Our question: among 10 crystals that contain aluminium, which one has a band gap of 0.751 eV, to within 0.100 eV? Each candidate is calculated separately with BLYP in Quantum ESPRESSO 7.5. The structures used here were relaxed beforehand with r2SCAN, another method.

Each candidate's mean atomic mass is known in advance and appears in the table.

```
candidate	mean atomic mass (u)
Al2Ga2SbP3 (Pm)	51.01
InAlSb2 (R3m)	96.33
Al6Co2RhRu3 (Cmmm)	57.16
Al4Co2AgRu (I4/mmm)	54.34
AlIn2As2P (Imm2)	72.91
GaAlN2 (I-42d)	31.18
InAlN2 (R3m)	42.45
AlN (rock salt)	20.49
Al4Co2RhRu (I4/mmm)	53.72
BaNbAl2O6 (I-42m)	38.02
```

For crystals that contain aluminium, earlier results suggest that a higher mean atomic mass usually goes with a smaller band gap. This helps us decide which candidate to try.

Our first calculation is for Al6Co2RhRu3, with a result of 0.000 eV. Since the value falls short, we look for a lower mean atomic mass. Al2Ga2SbP3 has 51.01 u, and its result is 0.711 eV. We are now close enough to the target of 0.751 eV, and this crystal is the one we wanted.